**Searching crystals of space group R3 that contain oxygen for a target lattice parameter c**

In this example we had 9 crystals of space group R3 that contain oxygen and wanted to find one with a lattice parameter c of 14.34 Å, within 0.05 Å. We calculated the lattice parameter c with LDA in CP2K 2026.2, one candidate at a time.

We already had the mean atomic mass of all candidates, as shown in the table below.

```
candidate	mean atomic mass (u)
AlIn3O6	46.7
Mg2TiGeO6	26.5
Mg2TiSiO6	22.1
Mg2TiSnO6	31.1
LaYScAlO6	39.6
ScFeBi2O6	61.5
Ag2BiSbO6	64.2
Al3BiO6	38.6
Ag2BiPO6	55.2
```

Our choice was guided by earlier results for crystals of space group R3 that contain oxygen. In those, a higher mean atomic mass had mostly come with a larger lattice parameter c.

As the first candidate we took Ag2BiPO6. The result was 14.60 Å.

This was too high, so next we chose a crystal with a lower mean atomic mass: LaYScAlO6, whose mean atomic mass is 39.6 u. It gave 13.42 Å.

We drew a straight line through the last two results. It reached the target at a mean atomic mass of about 51.8 u, so we took AlIn3O6, the closest remaining candidate at 46.7 u. It gave 13.94 Å.

This search did not find a crystal, and it is worth seeing why it stopped. The results so far, read through the search rule, placed the wanted mean atomic mass between 46.7 u and 55.2 u, and no untried candidate lay in that range. The closest one was Ag2BiPO6, with 14.60 Å. In total the search took three runs.